## A numerical search through crystals of space group I4/mmm that contain oxygen for a wanted mean nearest-neighbour distance

Aim: a crystal among 12 crystals of space group I4/mmm that contain oxygen with a mean nearest-neighbour distance of 2.0298 Å, within 0.0300 Å. Method: PBEsol in VASP 6.6.1, one candidate at a time. The candidates and their known mean atomic masses:

```
candidate,mean atomic mass (u)
Ba8As4H2O,94.42
Ca2PbO4,50.19
La2FeO4,56.81
HfTa2O6,70.71
Li2MgTa2O7,42.67
Ba8Sb4H2O,106.91
Ba2Co2S2OF2,56.74
Ba2CuWO6,61.80
K4Br2O,47.46
Ba2Ni2S2OF2,56.68
Ba8Bi4H2O,130.17
Na2Li2I2O,47.09
```

For crystals of space group I4/mmm that contain oxygen, earlier results show the mean atomic mass and the mean nearest-neighbour distance mostly rising together: a higher mean atomic mass, a larger mean nearest-neighbour distance. I choose the candidates with this in mind.

The first candidate is Na2Li2I2O, which gives 2.2808 Å.

Too high. The next candidate has a lower mean atomic mass: Li2MgTa2O7 (42.67 u). The result is 2.0178 Å.

This crystal is the one I was looking for, so the search ends here.